Target: an electron affinity of 4.609 eV ± 0.009 eV for InSe (single layer). Setting varied: biaxial strain in its plane. Method: PBE, run in VASP. Only the settings -0.5, 0, +0.5 and +1 % are available for runs.

First run: 0 %, giving 4.545 eV. This is too low, and one run does not show which way to go. A second run at +1 % gives 4.663 eV. A linear estimate from the last two runs gives about +0.54 %. The next run uses the nearest setting, +0.5 %, and gives 4.605 eV. This lies within the tolerance of the target, so no further run is needed. Total: three runs.